**Selection from crystals that contain copper on the basis of Debye temperature**

The aim was to find which of 11 crystals that contain copper has a Debye temperature of 359.25 K to within 4.00 K. Candidates were calculated one after another with LAMMPS at the EAM level. Earlier calculations provide the mean nearest-neighbour distance for every candidate. These values are given below.

```
candidate	structure	mean nearest-neighbour distance (Å)
AlCuPt6	P4/mmm	2.707
Cu5Pt	P-3m1	2.552
Al2Ni2CuAg5	Pm	2.694
TaCoCu	Imma	2.538
CoCuAu2	C2/m	2.678
Fe2Co3Cu2Pt7	P4mm	2.609
CoCu8	I4/mmm	2.540
Co2Ni2CuPd3	Pmm2	2.561
Ti2AlCu	P3m1	2.758
CoCu	C2/m	2.512
CoCu3Pt2	P3m1	2.549
```

Earlier results for crystals that contain copper show that those with a larger mean nearest-neighbour distance mostly have a lower Debye temperature. This trend was used to guide the choice of candidates.

The search was started with CoCu3Pt2, giving 259.45 K. The result lay below the target. Accordingly, a candidate with a smaller mean nearest-neighbour distance was selected, namely CoCu (2.512 Å), which gave 386.46 K. Fitting a straight line to the last two results pointed to a mean nearest-neighbour distance of about 2.520 Å. Next was TaCoCu, with 2.538 Å, the nearest available. Result: 321.88 K. The search was ended without a match after three runs. From the results obtained and the rule used to guide the search, the wanted crystal would be expected to have a mean nearest-neighbour distance between 2.512 Å and 2.538 Å, but none of the untried candidates falls within this interval. The closest value was found for CoCu, at 386.46 K.